We seek the biaxial strain in the (111) plane at which K2NaAlF6 (Fm-3m) has a maximum zone-centre phonon frequency without LO shift of 553.5 cm⁻¹, within 1.0 cm⁻¹. The answer comes from PBE calculations in VASP. The available settings are -0.75, 0, +0.75 and +1.5 %. No others can be used.

The search begins at 0 %, with a result of 550.4 cm⁻¹. This value is too low. With only one run, the direction is open. A second run at +0.75 % gives 545.9 cm⁻¹. Drawing a straight line through the last two results gives about -0.52 %. The run at -0.75 %, the nearest setting, yields 555.7 cm⁻¹. Two neighbouring settings, -0.75 % and 0 %, bracket the target of 553.5 cm⁻¹. Their results both fall outside the tolerance. No other settings lie between them. The best is -0.75 %, with 555.7 cm⁻¹. Interpolating in a straight line gives about -0.44 %.